Which pressure gives AlGaIn2AsP3 (Pmm2) a lattice parameter c of 5.7141 Å, allowing 0.0030 Å? The answer comes from calculations with SevenNet-0+D3(BJ), run in SevenNet 0.13.0. Runs can only be done at 0, 1, 2 and 3 GPa. Nothing in between is available.

At 0 GPa, the first calculation yields 5.7372 Å. So far the result is too high. It is known that pressure usually shortens the lattice parameters. This points to 1 GPa as the next setting, and it gives 5.7129 Å.

The target of 5.7141 Å is met within the tolerance, and the search finishes after two runs. Between the runs, interpolation gives about 0.95 GPa as the point of exactly 5.7141 Å.